Adjusting share of Cd replaced by Zn to reach a chosen Debye temperature in CdSe (wurtzite)

The task was to determine at which share of Cd replaced by Zn CdSe (wurtzite) has a Debye temperature of 213.1 K to within 5.0 K. I answered it with PET-OMAD-S runs in UPET 0.3.1. Calculations can be carried out at 0, 25, 50, 75 and 100 % and at no other setting.

I began with a run at 75 %, which gave 237.7 K. The value is above the target. To find the direction, I tried 25 %, which gave 192.8 K. From a straight line through the last two runs I expected the target near 48 %. The run at 50 %, the nearest setting, gave 215.5 K. The result lies within the tolerance of the target, so no further runs are needed.